## Tuning the change in volume per atom of Al6AsP5 (P-4m2) by pressure

For Al6AsP5 (P-4m2) we search for the pressure that gives a change in volume per atom of -2.341 % within 0.200 %. Each run is a PBEsol calculation in VASP. Only 1, 2, 3 and 4 GPa are available as settings for a run.

A first calculation at 1 GPa yields -1.150 %. The first run sat at one end of the available range and came out too high, so only settings on one side remain. The next run uses 2 GPa and gives -2.236 %. That meets the target of -2.341 % within the tolerance, so no further runs are needed.